### Finding the pressure that gives MgTiO3 (I4/mcm) a set volume per atom

Using LAMMPS with rigid-ion Morse, we change the pressure for MgTiO3 (I4/mcm) until its volume per atom lies within 0.02 Å³ of 10.25 Å³. The available settings are 0, 2, 4 and 6 GPa, and no others.

The first run, at 0 GPa, gives 10.60 Å³. The current result is too high. Because pressure lowers the volume per atom, the step goes to 4 GPa. It gives 10.37 Å³. The linear estimate from the last two runs is about 6.1 GPa, so the next run is at 6 GPa, the closest available setting: 10.26 Å³. That meets the target 10.25 Å³ within the tolerance. Search complete after three runs.

For reference, the following table collects the runs described above in the order in which they were made.

```
pressure (GPa),volume per atom (Å³)
0,10.60
4,10.37
6,10.26
```